There are 11 crystals of space group P-6m2. We need one with a density of 4.32 g/cm³ within 0.20 g/cm³. Each candidate is run separately with vdW-DF-C09 in SIESTA 5.4.2.

The table lists the known mean atomic mass of each candidate.

| candidate | mean atomic mass (u) |
|---|---|
| NbCoSe4 | 78 |
| LaScO3 | 46 |
| IrWO4 | 73 |
| Ti3Fe3Sn2 | 69 |
| TaWO4 | 71 |
| B2SbN | 39 |
| NbPCl | 53 |
| TiWTe2Se2 | 107 |
| Al2CuAg | 56 |
| AlBPN | 21 |
| WMoO4 | 57 |

For crystals of space group P-6m2, earlier results show a trend: those with a higher mean atomic mass mostly have a higher density. The search uses this. We start with TaWO4. Result: 10.17 g/cm³. The result is above target. We move to a lower mean atomic mass and pick B2SbN (39 u). Result: 4.41 g/cm³. This is the crystal in question, and the search is done.